Among tungsten vacancies: a crystal with a specified defect formation energy

Target: a defect formation energy of 1.65 eV, within 0.20 eV, among 12 tungsten vacancies. Each candidate is calculated in turn using PBE+D3(BJ) in the unnamed code. The maximum shift of a host atom of each candidate, from earlier calculations, is listed below.

| candidate | crystal structure | defect | max. shift of a host atom (Å) |
|---|---|---|---|
| NbW3Se6S2 | Cm | W vacancy (site 1 of 3), cell of 23 atoms | 0.4 |
| WTe2 | Pmn2_1 | W vacancy (site 1 of 2), cell of 23 atoms | 0.9 |
| WMoTe4 | P2_1/m | W vacancy, cell of 23 atoms | 0.4 |
| W2Mo2TeSe7 | P3m1 | W vacancy (site 2 of 2), cell of 35 atoms | 0.1 |
| WMoS2O2 | P-6m2 | W vacancy, cell of 23 atoms | 0.1 |
| WMoSe2S2 | Cm | W vacancy, cell of 35 atoms | 0.1 |
| ReW2MoS8 | Pmm2 | W vacancy (site 1 of 2), cell of 23 atoms | 0.1 |
| NbWS4 | P-6m2 | W vacancy, cell of 23 atoms | 0.1 |
| W3MoTe4S4 | Pm | W vacancy (next to 2 Mo, 1 S and 5 Te), cell of 23 atoms | 0.4 |
| NbW2MoS8 | Pmm2 | W vacancy (site 2 of 2), cell of 23 atoms | 0.1 |
| WSe2 | P6_3/mmc | W vacancy, cell of 23 atoms | 0.1 |
| WS2 | P6_3/mmc | W vacancy, +2.4% biaxial strain in the (0001) plane, cell of 23 atoms | 0.1 |

Earlier results suggest that, within tungsten vacancies, the defect formation energy is mostly lower where the maximum shift of a host atom is larger. This informs the next choice.

First comes the W vacancy in WMoS2O2. Its defect formation energy is 5.80 eV. As the value is above the target, the W vacancy in NbW3Se6S2 is chosen next for its larger maximum shift of a host atom of 0.4 Å. It yields 4.83 eV. Too high, so the search moves to a larger maximum shift of a host atom and takes the W vacancy in WTe2, with 0.9 Å. The result is 1.55 eV. The W vacancy in WTe2 meets the target with 1.55 eV, after three runs.